We search 10 crystals that contain lithium for a minimum direct gap of 5.651 eV, allowing 0.200 eV. The minimum direct gap of each candidate is computed separately with revTPSS in VASP 6.6.1. All crystals entered the calculations in structures previously relaxed with PBEsol. We start from the mean atomic mass of each candidate, already available and shown below.

| candidate | mean atomic mass (u) |
|---|---|
| Li2NbVO6 (R3) | 25.37 |
| SrLi2SiO4 (P3_121) | 24.20 |
| Li2TaVO6 (R3) | 34.18 |
| LiInSe2 (I-42d) | 69.93 |
| NaLiBi2O6 (R32) | 54.39 |
| KLiBi2O6 (R32) | 56.00 |
| LiVF3 (R-3) | 22.98 |
| Li2TaNbO6 (R-3) | 38.37 |
| Li2NbBiO6 (R-3) | 41.18 |
| Li8HfO6 (R-3) | 22.00 |

The choice is guided by earlier results for crystals that contain lithium: where the mean atomic mass is higher, the minimum direct gap is mostly smaller.

1. First, NaLiBi2O6: the result is 0.685 eV.
2. Since the value is below the target, we turn to LiVF3, with a lower mean atomic mass of 22.98 u. It returns 2.570 eV.
3. This is too low, so the next candidate has a lower mean atomic mass: Li8HfO6, with 22.00 u. It gives 5.737 eV.

This crystal falls within the tolerance and is therefore the match. The search took three runs.